Searching point defects in crystals that contain indium for a target substitution energy

We look among 9 point defects in crystals that contain indium for one with a substitution energy of 4.70 eV, to within 0.30 eV. Each candidate is calculated separately with PBEsol in VASP 6.6.1.

The table below lists the change in volume per atom of each candidate, taken from earlier calculations.

| candidate | crystal structure | defect | change in volume (%) |
|---|---|---|---|
| Ga2InCuO4 | P-6m2 | Al-doped, cell of 32 atoms | −1.01 |
| Al3Ga2In3N8 | P3m1 | Si-doped, cell of 48 atoms | −0.43 |
| InAlN2 | P3m1 | Cd-doped, cell of 36 atoms | 2.06 |
| Y3InN4 | R-3m | Zr-doped, cell of 32 atoms | −1.33 |
| Al2InAsP2 | Imm2 | Sn-doped, cell of 30 atoms | 0.18 |
| InP | rock salt | Si-doped, cell of 32 atoms | 0.59 |
| Ga3InCd2O8 | R-3m | N-doped, cell of 28 atoms | 0.31 |
| Ga2In3N5 | Cm | Al-doped, cell of 30 atoms | −2.59 |
| Sc2AlInN4 | I4/mmm | Si-doped, cell of 32 atoms | 5.19 |

Earlier results for point defects in crystals that contain indium show that those with a larger change in volume per atom mostly have a higher substitution energy. We use this to guide the choice of the next candidate.

1. The calculation for Si-doped Al3Ga2In3N8, our first candidate, returns −0.48 eV.
2. Since the value is too low, the next choice is Cd-doped InAlN2, whose change in volume per atom of 2.06 % is larger. It yields 4.55 eV.

That meets the requirement, and this crystal is the one the search was after. The search took two runs.